Goal: among 13 crystals that contain niobium, one with a formation energy of -0.92 eV/atom, within 0.04 eV/atom. Candidates run one by one with PBE+D3(BJ) in VASP. Mean atomic mass, already known, for each candidate:

<table>
<tr><th>candidate</th><th>structure</th><th>mean atomic mass (u)</th></tr>
<tr><td>NbPt2Se6</td><td>C2/m</td><td>106.32</td></tr>
<tr><td>NbMo3Te8</td><td>Pm</td><td>116.80</td></tr>
<tr><td>NbAgSe2O7</td><td>Cmcm</td><td>42.79</td></tr>
<tr><td>Li2TaNbP2Cl2</td><td>P-6m2</td><td>52.57</td></tr>
<tr><td>NbWMo2S8</td><td>P-6m2</td><td>60.43</td></tr>
<tr><td>NbWTeS3</td><td>Pm</td><td>83.42</td></tr>
<tr><td>NbMoSeS3</td><td>P-6m2</td><td>60.67</td></tr>
<tr><td>Nb2TeSeS2</td><td>P3m1</td><td>76.08</td></tr>
<tr><td>Nb3WTeSe7</td><td>P3m1</td><td>95.25</td></tr>
<tr><td>Nb3WSe4S4</td><td>P1</td><td>75.56</td></tr>
<tr><td>NbBiTe2Se2</td><td>P-6m2</td><td>119.17</td></tr>
<tr><td>Nb2PdS3O3</td><td>Cm</td><td>48.49</td></tr>
<tr><td>NbBiBr</td><td>P3m1</td><td>127.26</td></tr>
</table>

In earlier results for crystals that contain niobium, the formation energy is mostly higher when the mean atomic mass is higher. This is used to pick candidates.

1. Beginning with Nb2PdS3O3, the result is -1.39 eV/atom.
2. That is too low, so the next candidate has a higher mean atomic mass: NbWTeS3, with 83.42 u. It gives -0.82 eV/atom.
3. Linear estimate from the last two results: mean atomic mass about 77.29 u. Closest remaining is Nb2TeSeS2, at 76.08 u, giving -0.88 eV/atom.

That meets the target. The search ends with this crystal after three runs.